The question is which of 12 crystals of space group P3m1 has a band gap of 1.863 eV. A tolerance of 0.080 eV is allowed. Each candidate is calculated one at a time with LDA in VASP. The crystal structures were relaxed beforehand with r2SCAN. The mean atomic mass is known for all candidates. The table gives it.

| candidate | mean atomic mass (u) |
|---|---|
| Ta5Ge3PbC3 | 113.8 |
| CdHgTeSe | 129.9 |
| ScGa5N6 | 39.8 |
| La2Y2Al2O9 | 43.6 |
| Ga7InN8 | 44.7 |
| ScAl5N6 | 22.0 |
| Zn3HgS4 | 65.6 |
| Al2GaAs3 | 58.1 |
| CuAuSnBi | 147.1 |
| Ru2Mo2As3C | 78.9 |
| In3AsPN | 77.4 |
| ScIn5N6 | 58.6 |

For crystals of space group P3m1, mean atomic masses and band gaps mostly move in opposite directions in earlier results. So a higher mean atomic mass points to a smaller band gap. The choice follows this rule.

1. We start with In3AsPN. The result is 0.000 eV.
2. Too low. The next candidate needs a lower mean atomic mass. We take ScAl5N6, at 22.0 u. The result is 2.907 eV.
3. A linear estimate asks for a mean atomic mass of about 41.9 u. Of the remaining crystals, La2Y2Al2O9 is nearest, with 43.6 u. This gives 1.903 eV.

1.903 eV is close enough to 1.863 eV. So La2Y2Al2O9 is the answer, found after three runs.